This section describes a search among 13 crystals of space group I4/mmm for one whose density equals 3.2 g/cm³, within 0.3 g/cm³. Each candidate is calculated individually with MACE-MPA-0 in MACE.

The mean atomic mass is already known for each candidate and is listed in the following table.

```
candidate   mean atomic mass (u)
Ta2S5                         75
La2CoO4                       57
LaRh2Ge2                      98
ZrTi2N3                       38
CaRh2P2                       62
K5Sr2Bi3                     100
K2MgF4                        25
NiCu3                         62
Sc2AlInN4                     36
BaCaPd4As4                    90
HfTa3O8                       71
PtBi2                        204
HfSn2O6                       57
```

The selection of candidates is guided by earlier results for crystals of space group I4/mmm, in which a higher mean atomic mass mostly goes with a higher density.

1. NiCu3 is taken as the first candidate. The calculated density is 8.9 g/cm³.
2. Since the result exceeds the target, the next candidate should have a lower mean atomic mass. K2MgF4, at 25 u, is selected and yields 2.7 g/cm³.
3. On a linear estimate from the last two results, the target corresponds to a mean atomic mass of about 28 u. The candidate nearest to this is Sc2AlInN4, at 36 u, and the calculation gives 5.3 g/cm³.

The search ends without a match. Based on the results so far and the rule that guided the search, the wanted crystal should have a mean atomic mass between 25 u and 36 u, but none of the remaining candidates falls in that interval. After three runs, the closest result was that of K2MgF4, at 2.7 g/cm³.